Finding a crystal with a chosen refractive index among crystals that contain germanium

Which of these 13 crystals that contain germanium has a refractive index of 2.29, within 0.03? The refractive index is calculated for one candidate at a time with r2SCAN+D3(BJ)-ATM in the unnamed code. Before the calculations, each structure was relaxed with r2SCAN.

For reference, the table below gives the band gap of the candidates, taken from earlier calculations.

```
candidate          band gap (eV)
Ti2SiGeO8 (Immm)            1.62
SiGeO4 (C222_1)             5.20
TiGeO4 (Cmmm)               1.71
ScGaSiGeO7 (P1)             4.65
Si5GeN8 (I-4)               4.27
TiSi2GeO8 (C2)              4.96
In2SiGeO7 (Cm)              3.19
Ti2SiGeO8 (C2)              4.58
Mg2SiGeN4 (P2_1)            4.06
Mg2SiGeO6 (C2/m)            4.57
Si3Ge2SnN8 (Pm)             3.08
Ga2SiGeO7 (Cm)              3.57
Mg4Si2GeSnN8 (P1)           3.32
```

For crystals that contain germanium, the band gap and the refractive index have mostly moved in opposite directions in earlier results. So we pick candidates with that in mind. We start with TiSi2GeO8 and get 1.60. The value falls short, so we pick TiGeO4, with a smaller band gap of 1.71 eV. Its result is 2.32. Found it after two runs. The search ends.